Tuning the longitudinal speed of sound of CuPd2Sn (Pmmm) by share of Pd replaced by Ni

It is to be determined at which share of Pd replaced by Ni the longitudinal speed of sound of CuPd2Sn (Pmmm) reaches 4.3 km/s, within 0.1 km/s. This is answered by calculations with MACE-MPA-0 in MACE 0.3.16. Runs are possible at the following settings only: 25, 62.5, 87.5 and 100 %.

A first calculation at 87.5 % yields 4.8 km/s. The value obtained so far lies above the target. To determine the direction in which to proceed, a run at 62.5 % is added, and 4.6 km/s is obtained. A straight line through the last two runs reaches the target at about 25 %. The nearest available setting, 25 %, is used next and gives 4.3 km/s. This is within the tolerance around the target of 4.3 km/s, and the search is ended after three runs.